Which biaxial strain in the (0001) plane gives Cd2SeS (P3m1) the in-plane stress we want?

For Cd2SeS (P3m1), which biaxial strain in the (0001) plane gives an in-plane stress of -0.852 GPa, within 0.090 GPa? I find out by running PBE+D4 calculations in CP2K 2026.2. You can choose among -1, -0.5, +0.5 and +1 %, since these are the settings at which runs can be done.

My first run, at +0.5 %, gives 0.418 GPa.

With the value too high, I look at what we know: more stretching needs more tensile stress. This points me to -1 %, and that run gives -0.874 GPa.

This is within the tolerance of the target, so I stop here after two runs.